**Which biaxial strain in the (100) plane gives AlB3N4 (P-4m2) the wanted band gap**

The target was a band gap of 3.057 eV for AlB3N4 (P-4m2), within 0.010 eV, reached by varying the biaxial strain in the (100) plane. The calculations used PBEsol in Quantum ESPRESSO. Runs were possible only at -2.25, -1.5, -0.75 and 0 %.

Run 1 was made at 0 % and gave 3.122 eV. An initial value above the target, obtained at the limit of the range, left settings on only one side to try. Next was −0.75 %: 3.052 eV. As this lay within the tolerance, the search stopped here, having used two runs. Interpolating between runs, exactly 3.057 eV would have been reached at about −0.696 %.